The question was at which share of S replaced by Se the lattice parameter a of Cu3AsS4 (P-43m) reaches 5.61 Å, within 0.02 Å. It was answered by calculations with PET-OMat-S in UPET. The settings at which runs are possible are limited to 0, 25, 50, 75 and 100 %.

The search was started at 75 %, where 5.54 Å was obtained. Too low a value was obtained, and one run does not show which way to go. A second run at 100 % gave 5.61 Å. This lies within the tolerance, and the search was stopped after two runs.